## Matching a wanted density of states near the Fermi level within films that contain scandium

To find which of 16 films that contain scandium reaches a density of states near the Fermi level of 0.579 states/eV per atom within 0.050 states/eV per atom, the candidates are calculated in turn with PBEsol in VASP. For each candidate, the mean nearest-neighbour distance is already known from previous calculations and is listed below.

\begin{tabular}{lrrr}
\hline
candidate & crystal structure & film & mean nearest-neighbour distance (Å) \\
\hline
Sc5Ga6In9(111) & – & 13 Å, Ga at the surface & 3.022 \\
ScTiFe2Sb2(110) & – & 8 Å, Sc at the surface & 2.476 \\
Sc3Ti2N5(001) & – & 11 Å, Ti at the surface & 2.084 \\
ScNbC2(11-20) & R-3m & 9.5 Å & 2.124 \\
ScP(001) & rock salt & 10.5 Å & 2.593 \\
ScAg(110) & – & 7 Å, Sc at the surface & 2.858 \\
ScSe(001) & – & 8 Å, Sc at the surface & 2.610 \\
ScBN2(001) & C2/m & 4.9 Å & 1.656 \\
YSc3InN5(100) & – & 10 Å, In at the surface & 2.159 \\
YSc2N3(10-10) & P-3m1 & 11.3 Å & 2.134 \\
Sc3Zr3Al2(111) & – & 10 Å, Zr at the surface & 2.965 \\
Lu3Sc2Se5(110) & – & 10 Å, Sc at the surface & 2.674 \\
Sc2Zr3(11-20) & – & 8 Å, Sc at the surface & 3.014 \\
LuSc2S3(110) & – & 11 Å, Lu at the surface & 2.557 \\
ScPd3(111) & Cu3Au type & 4.6 Å & 2.665 \\
ScTaAl2(100) & Pmn2\_1 & 5.7 Å & 2.708 \\
\hline
\end{tabular}

The choice of candidates is guided by earlier results for films that contain scandium: there, a larger mean nearest-neighbour distance mostly comes with a higher density of states near the Fermi level. Starting with LuSc2S3(110), the calculated density of states near the Fermi level is 0.523 states/eV per atom. To bring the value up, the next candidate should have a larger mean nearest-neighbour distance. The choice is ScSe(001), at 2.610 Å, which gives 0.531 states/eV per atom. The search is complete after two runs, because this crystal matches the target within the tolerance.